Mean nearest-neighbour distance of PtIrSi2 (Pmn2_1) as a function of biaxial strain in the (001) plane

Target: a mean nearest-neighbour distance of 2.3919 Å within 0.0008 Å for PtIrSi2 (Pmn2_1). Variable: biaxial strain in the (001) plane. Calculations: PBEsol, Quantum ESPRESSO 7.5. Runs can be made only at -2, -1, 0, +1 and +2 %.

At 0 %, the first run gives 2.3999 Å.

The value is too high. Given that stretching a crystal usually moves its atoms apart, the appropriate next setting is -1 %. The run with -1 % gives 2.3957 Å.

The linear estimate is about -1.9 %, and the nearest setting available is -2 %. It gives 2.3914 Å.

2.3914 Å at -2 % is within the tolerance. Search finished after three runs.